Which of the crystals of space group Cmmm meets a target volume per atom

This search uses PBE in VASP 6.6.1 to calculate the volume per atom of 12 crystals of space group Cmmm, one at a time, until one comes to 13.3 Å³ within 0.7 Å³. Here is the mean atomic mass of every candidate, which is known beforehand.

| candidate | mean atomic mass (u) |
|---|---|
| GeSnSe4 | 84.5 |
| Tb3Cr11C4 | 60.9 |
| Na2PrTe2F | 76.8 |
| HfNb3S4O4 | 54.1 |
| Ti8CN7 | 30.8 |
| ErNiGe3 | 88.8 |
| Sc2Al3BiO9 | 34.9 |
| Nb2AlGa5 | 70.2 |
| LuSc2Al3O9 | 32.7 |
| YNbO4 | 41.0 |
| MgZnBr4 | 68.2 |
| Er2Cr3Cu | 92.3 |

In earlier results for crystals of space group Cmmm, a larger volume per atom mostly came with a higher mean atomic mass, so the mean atomic mass serves as a guide. For the first candidate, Na2PrTe2F, the calculated volume per atom is 31.8 Å³. That is too high, so a crystal with a lower mean atomic mass is next: Ti8CN7, whose mean atomic mass is 30.8 u. It gives 9.7 Å³. The last two results, taken on a straight line, suggest a mean atomic mass of roughly 38.3 u. Nearest to that among the rest is YNbO4 (41.0 u), giving 13.5 Å³. This crystal fits the target, and the search ends here.